**Screening crystals of space group I4/mmm that contain nitrogen for a given elastic constant C11**

We search 12 crystals of space group I4/mmm that contain nitrogen for an elastic constant C11 of 414 GPa, within 10 GPa. Each candidate is calculated in turn with PBE in the unnamed code. Earlier calculations provide the formation energy for each candidate, as listed in the table.

| candidate | formation energy (eV/atom) |
|---|---|
| YAlIn2N4 | −0.41 |
| YIn2BN4 | 0.09 |
| Sc4GaN5 | −1.48 |
| Y2ScInN4 | −1.18 |
| Y2ScAlN4 | −1.34 |
| Sc4InN5 | −1.42 |
| Sc3GaN4 | −1.37 |
| Y2ScGaN4 | −1.15 |
| W2MoN3 | −0.06 |
| Y2ScBN4 | −0.63 |
| Hf3CN2 | −1.49 |
| Sc4AlN5 | −1.69 |

In earlier results for crystals of space group I4/mmm that contain nitrogen, the formation energy and the elastic constant C11 mostly move in opposite directions. A higher formation energy thus points to a lower elastic constant C11. This guides the choice.

We start with YIn2BN4. The calculated elastic constant C11 is 126 GPa. The value falls short of the target. A lower formation energy is called for. Y2ScGaN4 has −1.15 eV/atom and gives 297 GPa. This is too low. So a crystal with a lower formation energy is next: Sc4AlN5, with a formation energy of −1.69 eV/atom. It gives 415 GPa. This crystal meets the target of 414 GPa. No more candidates need testing.